We search for the pressure that brings the change in volume per atom of Ni2SiGe (P2_1/m) to -1.4 %, allowing 0.2 %, using PET-MAD-S 1.6 in UPET 0.3.1. We can run the calculation at 2, 4, 6 and 8 GPa, but not at any other setting.

At 4 GPa, the first result is -2.5 %.

This is too low, and one run does not show which way to go. A second run at 6 GPa gives -3.7 %.

A straight line through the last two runs reaches the target at about 2.2 GPa. The nearest available setting is 2 GPa, which gives -1.3 %.

The result is close enough to -1.4 %, and no further runs are needed.